This section looks for the biaxial strain in the (010) plane that gives InSbAsP (Pmm2) an in-plane stress of -0.8 GPa, within 0.2 GPa. All runs use PET-OMAD-S in UPET. Calculations are available only at -1.5, -0.75, +0.75 and +1.5 %.

At +0.75 %, the first run gives 0.6 GPa. A result that is too high calls for a change of setting. The change is chosen because more stretching needs more tensile stress. -1.5 % is taken next. It yields -2.1 GPa. The last two runs define a straight line. It meets the target at about -0.42 %. The next run is at -0.75 %, the nearest available setting, and gives -0.9 GPa. The target of -0.8 GPa is met at -0.75 %, with -0.9 GPa. In total, three runs were needed.

The runs described above are listed below in the order in which they were made.

```
strain (%)	in-plane stress (GPa)
0.75	0.6
-1.5	-2.1
-0.75	-0.9
```